Question: at which biaxial strain in the (001) plane does the isotopically pure lattice thermal conductivity at 300 K of TiCoSb (half-Heusler) reach 27.23 W/(m K), within 0.40 W/(m K)? Calculations with PBEsol in VASP 6.6.1 answer it. Runs are possible only at -1.2, 0, +1.2 and +2.4 %.

Starting at 0 % gives 25.10 W/(m K).

The result is too low. To find the direction, a second run is made at +2.4 %, which gives 20.03 W/(m K).

A straight line through the two latest runs hits the target at about -1.0 %. At -1.2 %, the nearest available setting, the result is 27.25 W/(m K).

This is within tolerance of the target, so the search ends.